The question was which of 8 crystals of space group I-4 that contain oxygen had a mean nearest-neighbour distance of 1.880 Å, within 0.020 Å. The mean nearest-neighbour distance was calculated with SevenNet-l3i5 in SevenNet 0.13.0, one candidate at a time.

The mean atomic mass of each candidate was already known and is listed in the following table.

| candidate | mean atomic mass (u) |
|---|---|
| BaSrTiSnO6 | 48.75 |
| ZrHfTiGeO8 | 43.18 |
| ScPO4 | 23.32 |
| W2SiGeO8 | 49.70 |
| BaSrZrSnO6 | 53.09 |
| ZrHf2TiO8 | 52.01 |
| BaSrHfSnO6 | 61.81 |
| BaSrHfTiO6 | 54.73 |

For crystals of space group I-4 that contain oxygen, earlier work had found that the mean nearest-neighbour distance tended to be larger when the mean atomic mass was higher. This served as a guide in choosing candidates. The first crystal calculated was ScPO4. Its mean nearest-neighbour distance came out at 1.612 Å. The value lay below the target. The next candidate therefore had a higher mean atomic mass: ZrHfTiGeO8, with 43.18 u, which gave 1.882 Å. It was thus the crystal that had been looked for, with a result matching the target of 1.880 Å.